Sought: the strain along [001] under uniaxial stress that brings the volume per atom of B2PN (P-4m2) to 8.84 Å³, within 0.01 Å³. Each run uses PBE in ABINIT. Only the settings 0, +1.5, +3 and +4.5 % are available for calculation, and no values in between can be run.

First, 0 %: the run gives 8.76 Å³.

It is known that stretching a crystal usually gives it more volume. Because the current value is too low, the next run used +3 % and obtained 8.93 Å³.

A linear estimate puts the target at roughly +1.4 %, so the next run is at +1.5 %, the closest setting. It gives 8.84 Å³.

This is within the tolerance. The search is complete after three runs.